Our aim was to tune the biaxial strain in the (0001) plane until the density of CsGeBr3 (R3m) came within 0.004 g/cm³ of 3.847 g/cm³. All runs were done in Quantum ESPRESSO 7.5 with PBE. The calculations could be done at -2, -1, 0, +1 and +2 % only.

We started at −1 % and got 3.836 g/cm³. Since stretching a crystal usually lowers its density and our value was too low, it made sense to try −2 % next. That run gave 3.845 g/cm³. That is within the tolerance, so the search stops here.